We search 8 crystals that contain lithium for a minimum optical phonon frequency of 62 cm⁻¹, within 5 cm⁻¹. Each candidate needs its own calculation. These use PET-OMAD-S in UPET 0.3.1.

The table below lists the bulk modulus of each candidate from earlier calculations.

```
candidate   structure  bulk modulus (GPa)
Li2CuSn         F-43m                  56
Li2ScTaTe4       P2/m                  44
Li2GaRh         F-43m                  89
CaLiAlAg        F-43m                  46
KLiCdTe2        I-4m2                  20
LiCuCl2        Pmn2_1                  38
Li5Hg           P-6m2                  18
LiNi2P2        I4/mmm                 127
```

For crystals that contain lithium, earlier results link two properties. A higher bulk modulus mostly comes with a higher minimum optical phonon frequency. We pick candidates with this in mind.

Li2GaRh is calculated first. Its minimum optical phonon frequency is 183 cm⁻¹.

We are above the target. Next is Li5Hg, with a lower bulk modulus of 18 GPa. Its result is 47 cm⁻¹.

Draw a straight line through the last two points. It meets the target at a bulk modulus of about 26 GPa. We take KLiCdTe2, with 20 GPa, which gives 59 cm⁻¹.

This is the crystal we were looking for. The search stops here.